The aim is to find, among 17 crystals that contain gallium, one with a minimum direct gap of 0.726 eV, within a tolerance of 0.100 eV. The calculations use PBEsol in Quantum ESPRESSO and are done one candidate at a time.

The table below lists the formation energy of each candidate, taken from earlier calculations.

| candidate | structure | formation energy (eV/atom) |
|---|---|---|
| Ga7SbAs2P4 | Cm | -0.315 |
| Ga6AsP5 | P-4m2 | -0.387 |
| GaBiO3 | R3c | -1.565 |
| AlGa2P3 | C2 | -0.462 |
| Zr2GaAuO6 | Pmm2 | -2.189 |
| Ga3AsP2 | P-4m2 | -0.369 |
| GaAl3N4 | R-3m | -1.068 |
| YSc2GaN4 | Imm2 | -1.462 |
| ScGaN2 | Pmn2_1 | -1.153 |
| ScAl6GaN8 | Pm | -1.382 |
| Al3Ga2P4N | Cm | -0.539 |
| LiGaO2 | I4_1/amd | -2.031 |
| Ga2In3As2P3 | Imm2 | -0.241 |
| YAl2GaN4 | Pmm2 | -1.016 |
| ZnAlGaO4 | I-4 | -2.124 |
| BaGa2O4 | Cc | -2.270 |
| ScGaO3 | R3c | -2.751 |

The choice is guided by what earlier results show for crystals that contain gallium: where the formation energy is higher, the minimum direct gap is mostly smaller. The search begins with ScAl6GaN8, and the result is 3.611 eV. The value is too high, which points to a higher formation energy. The next choice, Ga2In3As2P3 at -0.241 eV/atom, yields 0.274 eV. From a linear estimate based on the last two results, the target should lie at a formation energy of roughly -0.396 eV/atom. We take Ga6AsP5, whose formation energy of -0.387 eV/atom is nearest, and get 1.394 eV. Since the result exceeds the target, the next choice is Ga7SbAs2P4, whose formation energy of -0.315 eV/atom is higher. It yields 0.703 eV. The search therefore ends with this crystal.